## Setting pressure so that Os (hcp) has the wanted basal-plane Drude plasma energy

The aim is to find the pressure at which Os (hcp) has a basal-plane Drude plasma energy of 8.15 eV, to within 0.01 eV. The runs use r2SCAN in the unnamed plane-wave code. Only the settings 0, 1.5, 3, 4.5 and 6 GPa are available, so the search is limited to these values.

The first run, at 0 GPa, gives 8.09 eV. The value from the first run, made at the extreme setting, is too low. With only one direction left, we take 1.5 GPa next. The result is 8.12 eV.

From the last two runs, a linear estimate points to 3.0 GPa. Rounding to the nearest available setting, we run at 3 GPa and obtain 8.15 eV. That result is close enough to the target of 8.15 eV, and we stop after three runs.